A target minimum direct gap of 1.811 eV for GeS (single layer), within 0.020 eV, is approached by varying the biaxial strain in its plane, with each run computed using LDA in PySCF 2.15.1. Structural relaxation was performed separately, using r2SCAN, before the properties were computed. Runs could be performed at -2.4, -1.2, 0, +1.2 and +2.4 % only.

The first run, at 0 %, gives 1.717 eV.

The result is too low. Since a single run does not indicate which direction to take, a further calculation at −2.4 % is made, yielding 1.518 eV.

From a straight line through the two most recent results, the target is expected at about +1.1 %. At +1.2 %, the nearest available setting, 1.813 eV is obtained.

The tolerance is therefore satisfied, and the search was completed after three runs.